Our target is a maximum gap near the Fermi level of 2.797 eV for CuBS2 (I-42d), within 0.020 eV, and the setting to vary is the share of Cu replaced by Zn. Each run is an HSE06 calculation in VASP. The structures used here come from an earlier relaxation with r2SCAN, a different method from the one used for the values. Any answer has to come from a short list, since runs are available at 0, 6.25, 10 and 25 % and nowhere in between.

At 6.25 %, the starting point, the result is 2.691 eV. The value falls short of the target. With only one point, the direction is not yet clear, so we try 25 % next, which yields 2.458 eV. The last change made matters worse, so we switch to the other side and run at 0 %. The result is 2.789 eV. The result is within the tolerance, so the search finishes after three runs.